Calculations with SevenNet-0 in SevenNet are made, one candidate after another, to find which of 9 crystals with the zinc-blende structure reaches a Debye temperature of 200.7 K within 30.0 K. The candidates, together with their known mean atomic mass, are as follows:

```
candidate  mean atomic mass (u)
SiC                          20
AlN                          20
AlP                          29
AlAs                         51
MgSe                         52
CdSe                         96
HgS                         116
ZnS                          49
GaP                          50
```

The choice follows a trend seen in earlier results for crystals with the zinc-blende structure, in which a higher mean atomic mass mostly goes with a lower Debye temperature.

The first candidate is SiC, for which the Debye temperature comes out as 926.0 K.

Since the value is too high, CdSe is calculated next, its mean atomic mass (96 u) being higher. The result is 168.4 K.

This is too low, so a crystal with a lower mean atomic mass is taken next: MgSe, whose mean atomic mass is 52 u. It gives 278.1 K.

The search ends without a match. From the results so far and the rule that guided the search, the wanted crystal should have a mean atomic mass between 52 u and 96 u. None of the untried candidates falls in that range. The closest result was that of CdSe, at 168.4 K.